Which of 12 crystals that contain germanium has a density of 10.374 g/cm³, within 0.300 g/cm³? To answer this, I calculated the density of one candidate after another with PBEsol in GPAW 26.7.0.

The table below gives the known mean atomic mass for every candidate.

```
candidate            mean atomic mass (u)
Ni3PtSiGe (P3m1)                       79
La2Ru6Si3Ge (P-6m2)                    87
NbWSi2Ge2 (Cm)                         80
Ni3Ge (Cu3Au type)                     62
InAgGe2O6 (R-3)                        46
Si7Ge (P-43m)                          34
Zr4GeBi7 (Pm)                         158
Ti4Si3Ge (Pmmm)                        44
Mg2Ge2N3Cl3 (R3)                       34
GeSnPb2Se2S2 (Pm)                     103
MgGeB2C (Pmn2_1)                       26
Ba2Ni5Ge4 (C2/m)                       78
```

For crystals that contain germanium, earlier calculations show that the density mostly rises with the mean atomic mass: a higher mean atomic mass usually comes with a higher density. This guided my choice.

1. The density of InAgGe2O6, the first candidate, is 5.624 g/cm³.
2. To raise the result, I turned to La2Ru6Si3Ge, which has a higher mean atomic mass of 87 u. Its result is 8.693 g/cm³.
3. Drawing a straight line through the two most recent results gives a mean atomic mass of roughly 109 u. I therefore calculated GeSnPb2Se2S2 (103 u), the nearest candidate left, and obtained 6.754 g/cm³.
4. The result for GeSnPb2Se2S2 moved away from the target, contrary to the rule of thumb, so the mean atomic mass is clearly not the only factor. I continued the search from here. Since the result falls short of the target, the next candidate has a higher mean atomic mass. I took Zr4GeBi7 (158 u) and obtained 10.559 g/cm³.

That is within the tolerance of the target, and I stopped the search at this crystal.